We search for the biaxial strain in the (001) plane that brings the volume per atom of TiWO4 (Cmmm) to 10.82 Å³, within 0.03 Å³, using PBE calculations in the unnamed code. Calculations are available only at -2.4, -1.2, 0, +1.2 and +2.4 %.

The run at −2.4 % comes first and gives 10.76 Å³. The value so far is too low. Since stretching a crystal usually gives it more volume, the next setting is 0 %, which gives 11.04 Å³.

Since the target falls between the runs at −2.4 % and 0 %, the next run is at −1.2 %, giving 10.90 Å³. The target of 10.82 Å³ lies between the results for −2.4 % and −1.2 %, which are neighbouring settings, yet neither result is within tolerance. The search ends without a match. The nearest result, 10.76 Å³, comes from −2.4 %. Linear interpolation places the target at about −1.9 %.